The question here is at which biaxial strain in the (111) plane the Fermi velocity of ZrCu (CsCl type) reaches 2.94 ×10⁵ m/s, within 0.01 ×10⁵ m/s. Calculations with PBE in Elk are used to answer it. Relaxed structures were taken from a prior step with PBEsol. Within this work, runs are possible at -1, 0, +1 and +2 % and at no other settings.

First, 0 % is tried, giving 3.05 ×10⁵ m/s. Since the value is too high and one run alone cannot show the direction, a second run follows at +2 %, giving 2.94 ×10⁵ m/s. Since this result is close enough to the target of 2.94 ×10⁵ m/s, the search ends.